Setting the mean nearest-neighbour distance of Sc3InN4 (P4/mmm) through the choice of strain along [001] under uniaxial stress

For Sc3InN4 (P4/mmm), which strain along [001] under uniaxial stress brings the mean nearest-neighbour distance to 2.227 Å, within 0.001 Å? Each trial is a PBEsol calculation in Quantum ESPRESSO 7.5. The available settings are 0, +0.5, +1 and +1.5 %. There are no runs at any other setting.

Starting point: 0 %, which gives 2.221 Å. Current value: too low. The physics says that stretching a crystal usually moves its atoms apart, so the next setting is +1 %, and it yields 2.232 Å.

A linear estimate from the last two runs gives about +0.55 %. The closest available setting is +0.5 %, and it gives 2.227 Å. That is within the tolerance, so the search stops here.

For reference, the runs just described, in the order they were carried out:

\begin{tabular}{lr}
\hline
strain (\%) & mean nearest-neighbour distance (Å) \\
\hline
0 & 2.221 \\
1 & 2.232 \\
0.5 & 2.227 \\
\hline
\end{tabular}